Biaxial strain in the (001) plane required for a target volume per atom of SnO (P4/nmm)

The biaxial strain in the (001) plane is sought at which SnO (P4/nmm) has a volume per atom of 17.339 Å³ within 0.030 Å³. Each run is a PBE+D3(BJ) calculation in the unnamed code. The accessible settings are limited to -2.25, -1.5, -0.75 and 0 %.

At 0 %, the first result is 17.523 Å³. The current value is too high. It is known that stretching a crystal usually gives it more volume, so the search moves to -1.5 % and obtains 17.146 Å³.

By a straight line through the last two results, the target lies at about -0.73 %. Run at the nearest setting, -0.75 %: 17.333 Å³. The result is within the tolerance, so the search stops here, after three runs.